## Target substitution energy in gold-doped crystals

The question is which of 12 gold-doped crystals reaches a substitution energy of 1.8 eV, with a tolerance of 0.2 eV. Candidates are calculated individually with MACE-MPA-0 in MACE.

Earlier calculations give the distance to the site's neighbours for every candidate, as shown in the following table.

| candidate | crystal structure | defect | mean distance to neighbours (Å) |
|---|---|---|---|
| Al4NiPtIrRu | Pmmm | Au-doped, cell of 32 atoms | 2.83 |
| HfPd2 | I4/mmm | Au-doped, cell of 27 atoms | 2.89 |
| Ba2ZnSb2 | Ibam | Au-doped, cell of 30 atoms | 2.89 |
| Mg2Cd4SeS5 | P3m1 | Au-doped, cell of 36 atoms | 2.59 |
| MgCdSiSnO6 | R3 | Au-doped, cell of 40 atoms | 2.38 |
| FeNi3 | I4/mmm | Au-doped, cell of 32 atoms | 2.60 |
| CdS | wurtzite | Au-doped, cell of 36 atoms | 2.53 |
| Al2NiPt | I4/mmm | Au-doped, cell of 32 atoms | 2.82 |
| Ru | hcp | Au-doped, cell of 36 atoms | 2.74 |
| MgCN2 | P6_3/mmc | Au-doped, cell of 72 atoms | 2.40 |
| AlCu6Ir | P4/mmm | Au-doped, cell of 32 atoms | 2.66 |
| FeNi6Pt | Fm-3m | Au-doped, cell of 32 atoms | 2.58 |

The candidates are gold-doped crystals. For such gold-doped crystals, earlier results link a larger distance to the site's neighbours with a lower substitution energy in most cases. The choice relies on this link. Au-doped FeNi6Pt is calculated first and gives 0.9 eV. The result is too low, so the next candidate has a smaller distance to the site's neighbours: Au-doped CdS, at 2.53 Å. It gives 1.9 eV. This crystal meets the target, which ends the search.